The biaxial strain in the (001) plane at which the volume per atom of AlP (zinc blende) reaches 21.588 Å³, within 0.020 Å³, was determined from GFN1-xTB calculations performed with tblite. The available settings are restricted to -1, -0.5, 0, +0.5 and +1 %.

The first calculation, performed at 0 %, yielded 21.495 Å³. The value obtained so far was too low. Since stretching a crystal usually gives it more volume, the search moved to +1 %, which gave 21.712 Å³. A linear estimate from the previous two runs suggests +0.43 %. Accordingly, +0.5 % was chosen as the nearest available setting, yielding 21.599 Å³. Agreement within the tolerance was thereby reached after three runs, and the search was ended.